A target volume per atom among crystals that contain sulfur

There are 9 crystals that contain sulfur to choose from. We want a volume per atom of 21.10 Å³, with a tolerance of 0.50 Å³. VASP computes one candidate at a time with PBE. For every candidate, the mean atomic mass is already known. It is listed below.

| candidate | structure | mean atomic mass (u) |
|---|---|---|
| HgPbSeS | P3m1 | 130 |
| BaSrSO | R3m | 68 |
| GaCuSeS | Cc | 61 |
| AgPb4Se4S4 | R3m | 106 |
| Er2Fe2GeS7 | P-42_1m | 62 |
| Sr4ScNbS8 | C2/m | 53 |
| MoTeS6 | P4/mmm | 52 |
| LiCuS | P6_3/mmc | 34 |
| LiCrSeS | R3m | 42 |

Among crystals that contain sulfur, a higher mean atomic mass mostly goes with a larger volume per atom. Earlier results show this. We use it to pick the next candidate. First candidate: LiCrSeS, with a volume per atom of 17.27 Å³. The value falls short of the target. We pick a higher mean atomic mass. Er2Fe2GeS7 has 62 u and yields 21.71 Å³. A linear estimate asks for a mean atomic mass of about 59 u. Of the remaining crystals, GaCuSeS is nearest, with 61 u. This gives 20.86 Å³. This crystal is the one we were looking for. The search ends.